Finding the share of Ga replaced by Al at which ZnGa4CdO8 (C2/m) reaches a target volume per atom

Here the task is to tune the share of Ga replaced by Al until the volume per atom of ZnGa4CdO8 (C2/m) is 11.3 Å³, within 0.1 Å³. The runs are done with PBE in VASP 6.6.1. Keep in mind that runs exist for 0, 25, 50, 75 and 100 % only.

Starting at 75 %, we obtain 10.6 Å³. That is too low. One run does not show which way to go, so the second run is at 50 %. It gives 10.9 Å³. A straight line through the last two runs reaches the target at about 17 %. The nearest available setting is 25 %, which gives 11.1 Å³. The result moved the right way without reaching the target. A run further on, at 0 %, gives 11.3 Å³. The result is within the tolerance, and the search is finished after four runs.